Search over biaxial strain in the (001) plane for the volume per atom of Ba3ZrSn2O9 (Cmmm)

Search over biaxial strain in the (001) plane for Ba3ZrSn2O9 (Cmmm). Target volume per atom: 14.13 Å³ ± 0.02 Å³. Method rigid-ion Morse, program LAMMPS. Only -2.25, -1.5, -0.75 and 0 % are open for calculation.

At 0 % the result is 14.29 Å³. As stretching a crystal usually gives it more volume, a value that is too high calls for a step toward -0.75 %. That run gives 14.14 Å³. The target is met within tolerance after two runs. No further runs.